# Finding the biaxial strain in the (0001) plane that gives ZnSiN2 (P3m1) a target minimum direct gap

This search looks for the biaxial strain in the (0001) plane that brings the minimum direct gap of ZnSiN2 (P3m1) to 2.5 eV within 0.1 eV, using GPAW 26.7.0 with PBE0@PBE. We started from structures that had been relaxed with PBEsol. Only the following settings are available for runs: 0, +1.2, +2.4 and +3.6 %.

At 0 %, the first calculation comes out at 2.9 eV. With the first run at the end of the range already too high, every remaining candidate lies on one side. The workflow picks +2.4 % and obtains 2.7 eV. We keep going the same way, now to +3.6 %, since the last step did not reach the target. The result is 2.5 eV. This meets the target within the tolerance. The search took three runs in total.